The biaxial strain in the (0001) plane that brings MgZnSiGeO6 (R3) to the wanted density

I search for the biaxial strain in the (0001) plane that gives MgZnSiGeO6 (R3) a density of 4.93 g/cm³, within 0.02 g/cm³. The runs use PBE in the unnamed plane-wave code. Keep in mind that the setup allows -3, -1.5, 0, +1.5 and +3 % and nothing else.

Starting at +3 %, I get a value of 4.70 g/cm³. So far the value comes out too low. I choose 0 % next because stretching a crystal usually lowers its density, and it gives 4.92 g/cm³. That is within the tolerance, and the search stops here.